Dependence of the Fermi velocity of BeFeNi2 (P4/mmm) on the biaxial strain in the (001) plane

Calculations with optB88-vdW, performed in SIESTA, are used to find the biaxial strain in the (001) plane at which BeFeNi2 (P4/mmm) has a Fermi velocity of 3.95 ×10⁵ m/s, allowing a deviation of 0.01 ×10⁵ m/s. The crystal structures were relaxed beforehand with a different method, PBE. Calculations are available only at the settings 0, +0.75, +1.5 and +2.25 %.

The search begins at 0 %, where the result is 4.20 ×10⁵ m/s. First run: extreme setting, value too high. Only the settings on one side remain, so +0.75 % comes next. Result: 4.13 ×10⁵ m/s. The last two results, joined by a straight line, point to about +2.68 %. Since the nearest available setting is +2.25 %, the next run is made there. It gives 3.94 ×10⁵ m/s. Since this value is within the tolerance of the target value, no further runs are needed.